Which strain along [110] under uniaxial stress brings the density of CoSi (P2_13) to 6.972 g/cm³? We accept results within 0.007 g/cm³. Each run is done with Quantum ESPRESSO at the PBEsol level. Only the settings -4.5, -3, -1.5 and 0 % are available for runs.

Starting point: 0 %. This gives 6.857 g/cm³. So far the result is too low. From physics, stretching a crystal usually lowers its density. The next setting is chosen on the side this points to. -1.5 % gives 6.899 g/cm³. The last two runs suggest, by a straight line, a setting of about -4.1 %. The closest we can use is -4.5 %. It gives 6.988 g/cm³. The target lies between the results at -4.5 % and -1.5 %. So the next run is at -3 %, between them. It gives 6.951 g/cm³. None of the available settings hits the target of 6.972 g/cm³. It sits between the results for the adjacent settings -4.5 % and -3 %. Both are outside the tolerance. Of the two, -4.5 % is closer, with 6.988 g/cm³. Linear interpolation reaches the target at about -3.9 %.